Which of 10 crystals that contain tungsten reaches a mean nearest-neighbour distance of 2.76 Å, within 0.03 Å? We answer by computing candidates in turn with r2SCAN in the unnamed plane-wave code.

Each candidate is listed with its known mean atomic mass.

| candidate | structure | mean atomic mass (u) |
|---|---|---|
| TiNb5Ru7W | Amm2 | 100.27 |
| AlW7 | Cmmm | 164.23 |
| VWC2 | R3m | 64.70 |
| CsWSbO6 | Imma | 59.39 |
| WMoC | I4_1md | 97.27 |
| TiIr2W | P4/mmm | 154.04 |
| W4Mo | R-3m | 166.26 |
| TiWSiC | R3m | 67.95 |
| Pd3Rh5W | Imm2 | 113.07 |
| GaCuW2O8 | P2 | 52.41 |

Previous results on crystals that contain tungsten indicate that the mean nearest-neighbour distance is mostly larger where the mean atomic mass is higher. The search relies on this trend. We compute WMoC first and obtain 2.08 Å. Since the value is below the target, we try W4Mo, with a higher mean atomic mass of 166.26 u. This gives 2.74 Å. With this result inside the tolerance, the search identifies this crystal and stops.